Goal: among 8 crystals of four elements, find one with a Young's modulus of 100.69 GPa within 8.00 GPa. The Young's modulus is computed with optPBE-vdW in VASP for one candidate after another.

I collected the volume per atom of the candidates from earlier calculations in the following table.

\begin{tabular}{lrr}
\hline
candidate & structure & volume per atom (Å³) \\
\hline
ZnAlPSe & R3m & 22.26 \\
ScIn2Cu3O6 & C2/m & 14.00 \\
Zn3Be2Se4S & I-4m2 & 20.59 \\
Al2Si2TeS & P2/m & 25.29 \\
Zn2GaPN4 & I-4 & 11.01 \\
Sn4TeSeS6 & R3m & 26.22 \\
ZnAlSeN & R3m & 16.17 \\
KLiTa2O6 & Fm-3m & 12.81 \\
\hline
\end{tabular}

Earlier results for crystals of four elements show that those with a larger volume per atom mostly have a lower Young's modulus. This relation guides the choice among the candidates. For KLiTa2O6, the first candidate, I get 287.59 GPa. The value lies above the target, which points to a larger volume per atom. The next candidate is Al2Si2TeS, with 25.29 Å³, and it yields 37.46 GPa. From the last two runs, a straight line reaches the target at a volume per atom of about 22.14 Å³. I took ZnAlPSe (22.26 Å³), the nearest one left, and got 93.45 GPa. The result meets the target value 100.69 GPa, so this is the crystal I was looking for.